Using VASP with r2SCAN, the effective hole mass is calculated for candidates from 14 crystals of space group F-43m, one at a time, until one reaches 0.87 mₑ within 0.03 mₑ.

Earlier calculations give the following values of band gap for the candidates.

```
candidate,band gap (eV)
CsRbAgAsCl6,1.448
CsLiMoS4,1.816
MgIn4HgS8,1.370
MgZrTlIr,0.791
CsRbIn2Cl6,1.734
MgSc4ZnSe8,0.963
MgIn4CdS8,2.092
MgSc4ZnO8,4.185
MgSc4ZnS8,1.418
CsInMoS4,0.994
SiPb6O8,2.593
Si7SnC8,1.742
HfMnIrGe,0.504
TiZnGaIr,0.414
```

Previous results show a tendency, within crystals of space group F-43m, for a larger band gap to go with a larger effective hole mass. This informs the order in which candidates are examined.

A first calculation, for TiZnGaIr, returns 0.49 mₑ.

Since the result is below the target, CsInMoS4 is chosen next for its larger band gap of 0.994 eV. Its result is 0.73 mₑ.

A straight line through the two most recent results gives an estimated band gap of 1.332 eV for the target. MgIn4HgS8, whose band gap of 1.370 eV is the nearest available, gives 1.20 mₑ.

The search ends without a match. Judging by the results so far and the rule used to guide the search, the sought crystal should have a band gap between 0.994 eV and 1.370 eV, yet none of the untried candidates falls within that range. The closest result was that of CsInMoS4, at 0.73 mₑ.